This search looks for a crystal with an ionisation energy of 5.3 eV, within 0.2 eV, among 9 films that contain oxygen. Each candidate in turn gets a HISS+SOC calculation in the unnamed code. A relaxation with HSE06 precedes these calculations and supplies the crystal structures. Earlier calculations provide the following values of the band gap for the candidates.

| candidate | crystal structure | film | band gap (eV) |
|---|---|---|---|
| BiVO4(100) | I4_1/amd | 3.7 Å | 4.8 |
| Ba4P2O(110) | Cmce | 16.2 Å | 1.6 |
| CdSnO3(11-20) | R3c | 5.5 Å | 3.2 |
| NbGaO4(001) | P2/c | 4.9 Å | 5.1 |
| TaGaO4(010) | P2/c | 16.7 Å | 5.8 |
| InBiO3(11-20) | R3c | 11.7 Å | 4.0 |
| Bi2SeO6(110) | Ccce | 10.7 Å | 4.2 |
| CaSnO3(10-11) | R-3 | 4.5 Å | 4.7 |
| HfO2(010) | Pnma | 4.9 Å | 7.0 |

The choice follows a trend in earlier results for films that contain oxygen: where the band gap is larger, the ionisation energy is mostly higher as well.

The search begins with Bi2SeO6(110). Its ionisation energy comes out at 8.0 eV. The result lies above the target. We move to a smaller band gap and take Ba4P2O(110) (1.6 eV), which yields 2.9 eV. The last two results suggest, by a linear estimate, a band gap of about 2.8 eV, so the next candidate is CdSnO3(11-20) (3.2 eV). Its result is 7.6 eV. After three runs, the search stops without a crystal that meets the target of 5.3 eV. The trend in the results and the guiding rule point to band gap between 1.6 eV and 3.2 eV. No remaining candidate lies in that interval. CdSnO3(11-20) comes closest, with 7.6 eV.